## The pressure that gives AgSiB (P6_3/mmc) a chosen lattice parameter c

At which pressure does AgSiB (P6_3/mmc) have a lattice parameter c of 7.87 Å, to within 0.02 Å? We address this with PET-OMAD-S calculations in UPET 0.3.1. Calculations could be carried out at 0, 2.5, 5, 7.5 and 10 GPa and at no other settings.

At 10 GPa, the calculation yields 7.76 Å. The result so far is too low. It is known that pressure usually shortens the lattice parameters. The next run therefore uses 7.5 GPa. It gives 7.86 Å. The result is within the tolerance. No further runs are needed.